## Which share of Se replaced by S gives Sb2Se3 (Pnma) the formation energy I wanted

I wanted to find the share of Se replaced by S at which Sb2Se3 (Pnma) has a formation energy of -0.3830 eV/atom, give or take 0.0050 eV/atom, and used PBE+D3(BJ) in GPAW to get there. For this I'm restricted to runs at 0, 16.7, 58.3, 91.7 and 100 %.

First I tried 58.3 %. That gives -0.3396 eV/atom. This is above the target, but one run isn't enough to know where to go, so the second run was at 100 %, giving -0.3984 eV/atom.

A linear estimate from the last two runs gives roughly 89.1 %, so the next run was at 91.7 %, the closest I can do, with -0.3863 eV/atom. That is within the tolerance, so I stopped there.